**Finding the biaxial strain in the (001) plane that gives BaCu2Se2 (I4/mmm) a target mean nearest-neighbour distance**

For BaCu2Se2 (I4/mmm), the biaxial strain in the (001) plane is changed until the mean nearest-neighbour distance comes to 2.7089 Å, within 0.0007 Å. Method: MACE-MPA-0. Program: MACE. Runs are available only at -1.5, -1, -0.5 and 0 %.

Run 1 at 0 % gives 2.7140 Å.
The value is too high, and stretching a crystal usually moves its atoms apart. So -1 % comes next. It gives 2.7066 Å.
The last two runs, joined by a straight line, point to about -0.69 %. The closest available setting is -0.5 %, which gives 2.7103 Å.
No available setting hits 2.7089 Å. Between -1 % and -0.5 % the result crosses the target, but both ends fall outside the tolerance. Nearest: -0.5 %, 2.7103 Å. Straight-line estimate: about -0.69 %.